# Biaxial strain in the (001) plane as a control on the in-plane stress of CdSiGeSnO7 (P1)

Calculations with PBE in VASP are used to determine the biaxial strain in the (001) plane at which CdSiGeSnO7 (P1) has an in-plane stress of 1.85 GPa, to within 0.40 GPa. It should be kept in mind that the calculations were restricted to -2, -1, +1 and +2 %.

The search opens with a run at -2 %, which gives -4.24 GPa.

The current value is too low, and the physics offers a clear guide here: more stretching needs more tensile stress. Following this, the search turns to -1 %, where the value is -2.07 GPa.

A linear estimate from the last two results places the target near +0.8 %. We therefore run at +1 %, the closest available setting, and obtain 1.95 GPa.

With the result now inside the tolerance, the search ends. It required three runs in all.